Calculations with PET-MAD-S 1.6 in UPET 0.3.1 are used to find the strain along [010] under uniaxial stress at which the uniaxial stress of AlGaInP3 (Cm) matches 1.1 GPa, with a tolerance of 0.1 GPa. Runs were possible at -1, -0.5, +0.5 and +1 % only, and the discussion below is confined to these settings.

The search begins at −0.5 %, where the result is −0.6 GPa. At +1 %, the calculation gives 1.0 GPa. This setting was selected because the preceding value was too low and because more stretching needs more tensile stress. The deviation from the target is within the tolerance. The search is accordingly complete after two runs.